The volume per atom of Si4Ge4PbC (R3m) should come to 19.93 Å³, within 0.10 Å³. The question is which pressure achieves this. Runs with rev-vdW-DF2 in VASP are used to find out. Settings are fixed in advance. They are 0, 2, 4 and 6 GPa, and runs are possible at these only.

The search starts at 0 GPa. The result is 20.98 Å³. So far the result is too high. Since pressure lowers the volume per atom, the search moves to 2 GPa. That run gives 20.26 Å³.

The last step went the right way. It did not go far enough. The next run is at 6 GPa. It gives 19.10 Å³. The last two runs suggest, on a straight line, a setting of about 3.1 GPa. The nearest available one is 4 GPa. At 4 GPa, the value is 19.66 Å³. Settings 2 GPa and 4 GPa are adjacent. One result lies above 19.93 Å³ and the other below. Neither falls within the tolerance. The search stops here. The nearest result is 19.66 Å³, from 4 GPa. A straight-line estimate for the target is about 3.1 GPa.